The target is an effective electron mass of 0.78 mₑ for TaNO (P2_1/c), within 0.02 mₑ, and the setting to find is the biaxial strain in the (001) plane. The runs used PBE in VASP. We can only run the calculations at -4.5, -3, -1.5 and 0 %.

The first setting is 0 %. The result is 0.84 mₑ. With the first run at the limit of the range giving a value that was too high, every remaining setting lies on one side of it. Next in line was -3 %, which gave 0.65 mₑ.

A straight line through the last two runs reaches the target at about -0.9 %. The nearest available setting is -1.5 %, which gives 0.74 mₑ. No setting reaches the target of 0.78 mₑ within the tolerance. The target lies between the results for -1.5 % and 0 %, which are neighbouring settings, but neither result is close enough. The closest is -1.5 %, at 0.74 mₑ. A straight line between the two results reaches 0.78 mₑ at about -0.9 %.